# A search among crystals of space group R-3m for a given density

The question here is which of 11 crystals of space group R-3m has a density of 5.544 g/cm³, within 0.300 g/cm³. The density is calculated one candidate at a time with AM05 in VASP. To guide the choice, the table below gives the known mean atomic mass of every candidate.

| candidate | mean atomic mass (u) |
|---|---|
| TiWC2 | 63.93 |
| CoPtO2 | 71.50 |
| HfWC2 | 96.59 |
| PdRhO2 | 60.33 |
| Y3GaN4 | 49.06 |
| Sc2AlIn2N5 | 41.66 |
| CaCN2 | 20.03 |
| ZrWC2 | 74.77 |
| Sc3GaN4 | 32.58 |
| Sc3InN4 | 38.21 |
| ZnPbS2 | 84.17 |

For crystals of space group R-3m, previous results indicate that the density is mostly higher where the mean atomic mass is higher. This trend is used to choose candidates.

The first candidate is PdRhO2, and its density comes out as 8.493 g/cm³.

This is too high, so a crystal with a lower mean atomic mass is next: Sc2AlIn2N5, whose mean atomic mass is 41.66 u. It gives 6.199 g/cm³.

A straight line through the last two results places the target at a mean atomic mass of about 36.33 u. The closest remaining candidate is Sc3InN4 (38.21 u), which gives 5.502 g/cm³.

This crystal therefore meets the requirement, which completes the search.